Among 16 crystals that contain germanium, the one with a volume per atom of 16.679 Å³, within 0.500 Å³, is sought. The volume per atom is calculated for one candidate at a time, with SevenNet-l3i5 in SevenNet 0.13.0. Known values of mean atomic mass are given for all candidates in the following table.

| candidate | mean atomic mass (u) |
|---|---|
| NiSiGe (P6_3/mmc) | 53.14 |
| Sr2TiGeO6 (P-3m1) | 39.17 |
| Ge13Sn (Cm) | 75.92 |
| SiGeSnO6 (P2) | 35.05 |
| Zr3Hf3AlGe (R-3) | 113.59 |
| GeSnPb3C3 (Pmm2) | 106.12 |
| GeSnO3 (Amm2) | 47.87 |
| Li2CdGeO4 (C2/m) | 32.86 |
| Ni3PtSiGe3 (Pm) | 77.14 |
| TiCo6SiGe5 (P-6m2) | 60.98 |
| Ru6GePb (P-6m2) | 110.78 |
| HfSiGe2O8 (P2/m) | 39.99 |
| HfGeSn2O8 (Immm) | 51.38 |
| GeBi2Te4 (I-4m2) | 143.00 |
| ZnAu2GeSe2S2 (Fmm2) | 94.25 |
| NiPd2Pt2Ge (Pmmm) | 122.39 |

Earlier results are available for crystals that contain germanium. They show that those with a higher mean atomic mass mostly have a larger volume per atom, and the candidates are chosen accordingly.

First, GeSnO3 is calculated. The result is 14.055 Å³. This is too low. So a crystal with a higher mean atomic mass is taken next: TiCo6SiGe5, with 60.98 u. It gives 12.770 Å³. For TiCo6SiGe5, the value moved the wrong way. The mean atomic mass is therefore not the only factor. The search goes on. Since the value falls short of the target, the next candidate was chosen with a higher mean atomic mass. This is Ni3PtSiGe3, at 77.14 u, and the result was 14.055 Å³. By a linear estimate, a mean atomic mass of about 110.14 u is needed. The closest remaining candidate is Ru6GePb (110.78 u). The result is 15.200 Å³. The result is too low. A higher mean atomic mass is therefore sought. NiPd2Pt2Ge is chosen (122.39 u), and it gives 16.602 Å³. With this crystal, the search is complete after five runs.